We determine the share of Se replaced by S at which the lattice parameter a of TaMoSe4 (single layer) reaches 3.27 Å to within 0.01 Å, using r2SCAN+rVV10 calculations performed with VASP 6.6.1. Runs could be performed exclusively at 0, 25, 50, 75 and 100 %, and no intermediate settings were considered.

The first run, at 75 %, gives 3.30 Å. The value lies above the target. To establish the direction of change, a second run at 25 % is made, giving 3.37 Å. The straight line through the preceding two runs meets the target at roughly 96 %. At the nearest available setting, 100 %, the result is 3.27 Å. This meets the target: at 100 %, the value is 3.27 Å, after three runs in total.